## Sr2NbWO6 (P4/m): tuning the lattice parameter c through the pressure

We seek the pressure at which Sr2NbWO6 (P4/m) has a lattice parameter c of 4.010 Å. A deviation of 0.003 Å is accepted. The lattice parameter c is calculated with r2SCAN, using VASP. Only the settings 0, 4, 8 and 12 GPa can be computed. Values between them are not available.

The first run, at 4 GPa, gives 3.991 Å.

The current value is too low. We recall that pressure usually shortens the lattice parameters. This points to 0 GPa as the next setting, and the calculation gives 4.012 Å. The target of 4.010 Å is thus met. The search required two runs.